Biaxial strain in the (0001) plane and the volume per atom of HfSnS4 (P-3m1)

Target: a volume per atom of 22.108 Å³ ± 0.060 Å³ for HfSnS4 (P-3m1). Setting varied: biaxial strain in the (0001) plane. Method: PBE+D3(BJ) in the unnamed code. Runs are available only at -1.2, 0, +1.2 and +2.4 %.

Run 1 at +1.2 %: 22.507 Å³. Because stretching a crystal usually gives it more volume, a value that is too high calls for a move toward -1.2 %. That run gives 21.738 Å³.

From the last two runs, a straight line places the target at roughly 0.0 %, so the nearest available setting, 0 %, is run next and gives 22.127 Å³. This meets the target of 22.108 Å³ within the allowed deviation. No further runs are needed.